# Which shear strain between [010] and [100] gives AuSn2Sb2 (C2/c) the wanted mean nearest-neighbour distance

Which shear strain between [010] and [100] puts the mean nearest-neighbour distance of AuSn2Sb2 (C2/c) at 2.838 Å, allowing 0.001 Å either way? Runs with PBEsol in the unnamed plane-wave code provide the answer. The calculations could be run only at 0, +2.25, +4.5 and +6.75 %.

The first run, at 0 %, gives 2.844 Å. The first run sat at one end of the range of settings, and its result came out too high. That leaves settings on one side only. The next run, at +2.25 %, gives 2.838 Å. That is within the tolerance, so the search ends here.